Calculations with revPBE in the unnamed plane-wave code are used to search 14 crystals that contain oxygen for one with a mean nearest-neighbour distance of 2.14 Å, within 0.02 Å. Only one candidate is calculated at a time. For all candidates, the mean atomic mass is known in advance. The values are as follows.

| candidate | structure | mean atomic mass (u) |
|---|---|---|
| AlRuO3 | cubic perovskite | 35.2 |
| ScAlO3 | cubic perovskite | 24.0 |
| SrBe3O4 | P-62c | 22.3 |
| KLaRuO4 | I4mm | 49.0 |
| BaZrHfPbO6 | Pmmm | 71.0 |
| TiGaO3 | cubic perovskite | 33.1 |
| MgIn2SnO6 | P-6m2 | 46.9 |
| Ta2O5 | Cmmm | 63.1 |
| Ba2ZrPbO6 | P4/mmm | 66.9 |
| KLaHf2O6 | P4/mmm | 63.1 |
| MoO2 | rutile | 42.6 |
| Zr3HfO8 | P-4m2 | 48.3 |
| BaBe3O4 | P-62c | 28.5 |
| Ba2PbBiO6 | C2/m | 78.7 |

The selection is guided by earlier results for crystals that contain oxygen, in which a higher mean atomic mass mostly accompanies a larger mean nearest-neighbour distance.

A first calculation is made for KLaHf2O6, giving 2.24 Å. A value above the target calls for a crystal with a lower mean atomic mass. The choice falls on Zr3HfO8 (48.3 u), which yields 2.08 Å. From a linear estimate based on the last two results, the target should be met at a mean atomic mass near 53.9 u. The closest candidate left is KLaRuO4, with 49.0 u, for which 2.13 Å is obtained. This crystal meets the target within the tolerance, and no further candidates are examined after three runs.